Which of 12 crystals that contain magnesium attains a minimum direct gap of 1.0 eV, within a tolerance of 0.1 eV? Candidates are calculated in turn, at the PBEsol level in Quantum ESPRESSO 7.5. Earlier calculations give the mean nearest-neighbour distance of each candidate, as listed in the table below.

| candidate | mean nearest-neighbour distance (Å) |
|---|---|
| MgVAsO6 (Cm) | 1.744 |
| Na2MgC2O6 (R-3) | 1.552 |
| MgZn4O5 (I-4m2) | 1.970 |
| Mg2Zn3CdO6 (R3) | 1.983 |
| Mg4TiSiO8 (P3m1) | 1.821 |
| MgCd4Te3Se2 (I-4m2) | 2.712 |
| MgGaInO4 (R3m) | 1.986 |
| Mg2SeS (Cm) | 2.477 |
| Mg2Sn2SeS3 (Cm) | 2.665 |
| Mg2GeSnO6 (C2/m) | 1.986 |
| Mg4Te2SeS (P-42m) | 2.573 |
| Mg3Cd3SeS5 (P3m1) | 2.480 |

Earlier results for crystals that contain magnesium show that those with a larger mean nearest-neighbour distance mostly have a smaller minimum direct gap, and this guides the choice of candidate. First in line is Mg2GeSnO6, with a calculated minimum direct gap of 2.3 eV. As the result exceeds the target, the next candidate should have a larger mean nearest-neighbour distance. Mg2SeS, with 2.477 Å, yields 2.8 eV. The calculation for Mg2SeS runs counter to the rule of thumb and takes the result further from the target. Clearly, the mean nearest-neighbour distance is not the whole story, and the search continues. As the result exceeds the target, the next candidate should have a larger mean nearest-neighbour distance. MgCd4Te3Se2, with 2.712 Å, yields 0.7 eV. A linear estimate places the target at a mean nearest-neighbour distance of about 2.678 Å, and the remaining candidate nearest to it is Mg2Sn2SeS3, whose mean nearest-neighbour distance is 2.665 Å. Its result is 1.0 eV. The result agrees with the target of 1.0 eV to within the tolerance, so this crystal is the one required.